### Search over share of Ti replaced by Ta for a given volume per atom of TiB2 (P6/mmm)

For TiB2 (P6/mmm), the volume per atom depends on the share of Ti replaced by Ta. Runs with PBEsol in Quantum ESPRESSO find the share of Ti replaced by Ta that gives 8.613 Å³, within 0.030 Å³. Only the settings 0, 33.3, 66.7 and 100 % can be computed.

The search starts at 100 %. The result is 9.027 Å³. Run 1 was at an end of the available range. The value was too high. The search continues on the one remaining side. Setting 66.7 % gives 8.813 Å³. The last two runs define a straight line. It meets the target near 36 %. The closest setting is 33.3 %, which gives 8.596 Å³. The result is close enough to the target. No further run is needed.